## Zn2CdO3 (Imm2): finding the thickness of a film with (010) faces for a given band gap

Problem: at which thickness of a film with (010) faces does the band gap of Zn2CdO3 (Imm2) reach 1.220 eV, to within 0.040 eV? This is answered by calculations with PBEsol in GPAW. The available settings are 5, 10, 15 and 20 Å. Runs cannot be performed anywhere else.

Run 1 at 20 Å: 0.454 eV.

Since the first run was already at an end of the range and came out too low, all remaining settings lie on one side. 15 Å is next and gives 0.565 eV.

The step was in the correct direction yet fell short, so we move further, to 10 Å, and obtain 0.786 eV.

Since the last step did not go far enough, 5 Å is tried next, giving 1.242 eV.

That lies within the tolerance, and the search is complete after four runs.

All the runs mentioned so far are given in the table below, in the order of calculation.

| thickness (Å) | band gap (eV) |
|---|---|
| 20 | 0.454 |
| 15 | 0.565 |
| 10 | 0.786 |
| 5 | 1.242 |